Searching among crystals that contain germanium for a target minimum direct gap

The task is to find, among 9 crystals that contain germanium, a crystal whose minimum direct gap is 2.028 eV to within 0.080 eV. Candidates are computed one by one with r2SCAN in VASP.

The table below gives the known mean atomic mass of each candidate.

```
candidate          structure  mean atomic mass (u)
GeSnO4                  Pnc2                    43
GePbTeS                  R3m                   110
Mg2GeO4                I-42d                    26
Li2MgGeSe4             I-42m                    53
NaLaGe2O6              I-42m                    40
Si3Ge2C5                 R3m                    29
SiGeO4                 P-6m2                    27
KAgGeF6                F-43m                    37
CaGeO3      cubic perovskite                    32
```

Among crystals that contain germanium, a higher mean atomic mass has mostly gone together with a smaller minimum direct gap in earlier results, and we use this to choose.

For the first candidate, Mg2GeO4, the calculation gives 3.922 eV. Too high. The next candidate, Li2MgGeSe4, has a higher mean atomic mass (53 u) and gives 2.176 eV. The value exceeds the target, so we turn to a crystal with a higher mean atomic mass. For GePbTeS, at 110 u, the result is 1.010 eV. It is worth recording where this search finishes. The bounds on the mean atomic mass are 53 u and 110 u, fixed by the results so far and by the guiding rule, and no untried crystal falls between them. The best we managed was 2.176 eV, for Li2MgGeSe4, after three runs in total.